### Searching crystals that contain gallium for a wanted volume per atom

I looked for a crystal among 13 crystals that contain gallium whose volume per atom is 10.3 Å³, allowing 0.7 Å³ either way, using PBE in VASP on one candidate at a time.

For each candidate the table gives the known mean atomic mass.

| candidate | structure | mean atomic mass (u) |
|---|---|---|
| AlGa3Sb4 | P3m1 | 90 |
| Ga2PtCl4 | Amm2 | 68 |
| Ga3N4 | P-43m | 38 |
| Ga7As | P-6m2 | 70 |
| Ga3InP2 | P4mm | 64 |
| Ga2Cl3 | P-3m1 | 49 |
| Ga3Se2 | P-3m1 | 73 |
| Li3GaAs2 | P6/mmm | 40 |
| GaSb | I-43m | 96 |
| CrGaO4 | Cmmm | 31 |
| Sc2GaSbAs2 | P-4m2 | 72 |
| Ga2PN | P-4m2 | 46 |
| CaGaF3 | P4/nmm | 33 |

For crystals that contain gallium, earlier results suggest that the volume per atom is mostly larger when the mean atomic mass is higher. I pick the next candidate with this in mind.

My first calculation is for Ga3Se2. The result is 24.8 Å³.

Too high, so I move to a lower mean atomic mass and pick CrGaO4 (31 u). The result is 9.9 Å³.

This is the crystal I was looking for.